**Finding a target density among crystals of space group Cm**

I want to find which of 13 crystals of space group Cm has a density of 4.0 g/cm³, within 0.1 g/cm³. I calculate the density for one candidate at a time with LDA in CP2K. For each candidate I already have the mean atomic mass:

```
candidate      mean atomic mass (u)
AlGaBP3                       33.41
Si5Ge4PbC2                    55.18
Mg5CdO6                       27.49
MgCdS2                        50.21
Zn2TeS                        72.60
ZnCd2Hg3Te3S3                114.25
Mg3ZnS4                       33.32
PbTe3S                       124.41
Si7Ge4Sn                      50.49
Si5GeSnC5                     32.65
In3Se2S                       89.08
Co3Ni3Sn4S4                   68.28
AlGa2In3P6                    58.06
```

From what I have seen before for crystals of space group Cm, the mean atomic mass and the density tend to rise together. I pick candidates on that basis. Starting with AlGaBP3, I get a density of 3.4 g/cm³. That falls short, so I went to a higher mean atomic mass with MgCdS2 (50.21 u): 3.6 g/cm³. The linear estimate from the last two results is a mean atomic mass of about 83.81 u. The closest remaining candidate is In3Se2S, at 89.08 u, which gives 5.4 g/cm³. By a straight line through the last two points, the target lies at a mean atomic mass of about 58.85 u. Of the candidates left, AlGa2In3P6 is closest with 58.06 u. It gives 4.3 g/cm³. The last two results point, along a straight line, to a mean atomic mass near 49.60 u. I ran Si7Ge4Sn, whose mean atomic mass is 50.49 u, and got 4.0 g/cm³. This is within tolerance, so the search ends here after five runs.